### Target electron affinity: candidates from films with (11-20) faces

Which of these 16 films with (11-20) faces comes to an electron affinity of 3.93 eV within 0.05 eV? Candidates are taken one at a time, with PBE calculations in VASP 6.6.1. The band gap of each candidate is known from earlier calculations:

```
candidate           crystal structure   film  band gap (eV)
SnPb4Se5(11-20)                  R-3m  8.7 Å          0.947
Cd2TeSe(11-20)                   P3m1  6.8 Å          1.653
MgCd3Te2Se2(11-20)               P3m1  6.8 Å          1.804
MgCdSeS(11-20)                   P3m1  4.2 Å          2.725
MgSiN2(11-20)                    P3m1  4.7 Å          1.493
MgCd2O3(11-20)                   P3m1  8.7 Å          0.914
CdZnS2(11-20)                     R3m  4.0 Å          2.397
BeTe(11-20)                  wurtzite  4.0 Å          2.886
Ga3SbAs2(11-20)                  P3m1  8.4 Å          0.854
CsKBr2(11-20)                    R-3m  9.9 Å          3.785
Mg5Se2S3(11-20)                   R3m  8.2 Å          3.007
Al2InN3(11-20)                   P3m1  6.5 Å          1.210
KInS2(11-20)                     R-3m  5.9 Å          1.655
KTiS2(11-20)                     R-3m  3.7 Å          0.340
Zn2TeS(11-20)                     R3m  4.1 Å          2.602
Mg4Te3Se(11-20)                  P3m1  6.8 Å          2.569
```

Previous results suggest that, for films with (11-20) faces, the electron affinity is mostly smaller where the band gap is larger. Candidates are picked with this in mind. A first run on KInS2(11-20) returns an electron affinity of 2.91 eV. Since that is too low, Ga3SbAs2(11-20) is run next for its smaller band gap (0.854 eV). It gives 3.93 eV. This crystal meets the target of 3.93 eV, so no further candidates need checking.